### Which of the crystals that contain silicon has the effective hole mass we want

The task is to find, among 12 crystals that contain silicon, one with an effective hole mass of 2.180 mₑ, give or take 0.070 mₑ. Candidates are calculated one by one with PBEsol in VASP.

Earlier calculations already give the band gap of each candidate, as the table below shows.

```
candidate   structure  band gap (eV)
Si2GeN4           R3m            2.5
HfSiSn2O8        Cmmm            2.2
SiCO4            P2_1            6.3
ZrSi2GeO8          Pm            1.5
SiGe3Sn2N8         Cm            1.1
ZrHf2SiO8        Cmm2            2.6
Si6GeSn3C2         P3            0.5
SiGeSnS6           P2            1.1
TiSiO4         P2_1/c            1.5
SiGe           P2_1/m            0.4
SiC7             P3m1            0.9
Si3Sn3N8         Imm2            1.5
```

Previous results for crystals that contain silicon suggest a useful rule: where the band gap is larger, the effective hole mass is mostly larger too. The search makes use of this.

The search opens with Si6GeSn3C2, and the result is 0.340 mₑ. Too low, so we turn to a larger band gap, choosing ZrHf2SiO8 (2.6 eV), which gives 2.171 mₑ. With that result, the search has found its crystal, after two runs.